The goal is a volume per atom of 12.47 Å³ for AlIn2Cu3O6 (P-3m1), within 0.01 Å³. We look for the biaxial strain in the (10-10) plane that gives it. The runs use PBEsol in VASP. The catch is that runs exist for -1, -0.5, 0, +0.5 and +1 % and for nothing in between.

Start with −0.5 %. The value comes out at 12.36 Å³. The value came out too low. What we know is that stretching a crystal usually gives it more volume. So 0 % is the sensible next step. It gives 12.41 Å³. Use the last two points for a linear estimate. That gives about +0.60 %. The available setting nearest to it is +0.5 %, with 12.47 Å³. That result falls inside the tolerance. The search ends here, with three runs in total.